We want to know at which biaxial strain in the (001) plane the strain normal to the plane of Mg2ZnCdO4 (P4/mmm) reaches -1.23 %, within 0.30 %. We answer this with PBEsol calculations in VASP. Runs are available at -3, -1.5, +1.5 and +3 % and at no other settings.

The first run, at -1.5 %, gives 1.39 %. The value obtained so far is too high. Since a crystal that is stretched in a plane usually gets thinner across it, the next run uses +3 %, which gives -2.42 %. Fitting a straight line through the last two runs, we expect the target near +1.6 %. The closest setting available is +1.5 %, and there the result is -1.26 %. The result is close enough to the target of -1.23 %, and no further runs are needed.